Strain along [110] under uniaxial stress as a handle on the volume per atom of TiNbN2 (P4/mmm)

At which strain along [110] under uniaxial stress does the volume per atom of TiNbN2 (P4/mmm) come to 10.31 Å³, within 0.01 Å³? Calculations with PBE in VASP 6.6.1 answer this. You may choose from -1, -0.5, 0, +0.5 and +1 %, and no other settings are possible.

At 0 %, the first run gives 10.24 Å³.
So far the result is too low, and it is known that stretching a crystal usually gives it more volume. The search therefore continues with +0.5 % and obtains 10.28 Å³.
Taking a straight line through the last two points, the target falls at about +0.88 %. Running at the nearest setting, +1 %, gives 10.31 Å³.
The target of 10.31 Å³ is now met within the tolerance, and the search is complete.